The aim here is to find the pressure at which ZrSnSeS3 (P3m1) has a density of 4.656 g/cm³, within 0.030 g/cm³, using PBE+D3(BJ) calculations in GPAW. Runs are possible at 0, 1.5, 3, 4.5 and 6 GPa and at no other setting.

Starting at 6 GPa gives a value of 5.230 g/cm³. At this point the result is too high. It is known that pressure raises the density, so the search moves to 3 GPa, obtaining 4.993 g/cm³. A straight line through the last two runs reaches the target at about -1.3 GPa. The nearest available setting is 0 GPa, which gives 4.657 g/cm³. With this value inside the tolerance, the workflow finishes.